Among 11 crystals that contain nitrogen, one is sought whose minimum direct gap equals 1.75 eV to within 0.05 eV. Calculations with HSE06 in the unnamed code are made for a single candidate at a time. Each structure had already been relaxed with PBEsol, and these calculations were performed on the resulting geometries.

The mean atomic mass is already known for every candidate and is listed below.

| candidate | structure | mean atomic mass (u) |
|---|---|---|
| ScAlN2 | Pna2_1 | 25 |
| Sc5GaN6 | C2/m | 32 |
| YSc4N5 | I4/m | 34 |
| ScGa2In3N6 | Cm | 51 |
| Y2GaInN4 | R3m | 52 |
| NaScZn4N4 | P2/m | 39 |
| Sc4GaN5 | I4/m | 32 |
| GaInN2 | P-3m1 | 53 |
| Sr6SeCN2 | P4/mmm | 64 |
| YSc2InN4 | I4/mmm | 44 |
| AlGaIn4N6 | P3m1 | 53 |

Earlier results for crystals that contain nitrogen show that those with a higher mean atomic mass mostly have a smaller minimum direct gap, and this guides the choice of candidates.

The first candidate is Sc4GaN5, whose minimum direct gap comes out at 2.46 eV. This is too high, so a crystal with a higher mean atomic mass comes next: YSc2InN4, whose mean atomic mass is 44 u. It gives 1.75 eV. This is the crystal that was sought, and the search ends here.